**Biaxial strain in the (001) plane needed for a given mean nearest-neighbour distance in GaRu (CsCl type)**

The aim is to find the biaxial strain in the (001) plane at which GaRu (CsCl type) has a mean nearest-neighbour distance of 2.583 Å, within 0.001 Å. Method: SCAN in VASP 6.6.1. The search is limited to -1.5, -0.75, 0, +0.75 and +1.5 %, as runs at other settings are not possible.

The search starts at +1.5 %, with a result of 2.596 Å.

So far the result is too high. Because stretching a crystal usually moves its atoms apart, the search moves to +0.75 %, which gives 2.589 Å.

A straight line through the two latest runs points to about +0.11 %. The run at 0 %, closest to it, gives 2.583 Å.

The result lies within the tolerance, so no further run is needed.